The aim of this part of the work was to locate the biaxial strain in the (100) plane for which the in-plane stress of AlAgTe2 (I-42d) equals -1.7 GPa within a tolerance of 0.2 GPa. The calculations were carried out with HSE06 in VASP. Since runs are possible only at -3, -1.5, +1.5 and +3 %, the answer is restricted to these values.

The first calculation, at -1.5 %, gives -0.8 GPa.

It is known that more stretching needs more tensile stress. As the current result was too high, this pointed to -3 % as the next setting, and the run there gave -1.7 GPa.

This is close enough to the target of -1.7 GPa to fall within the tolerance, which ended the search.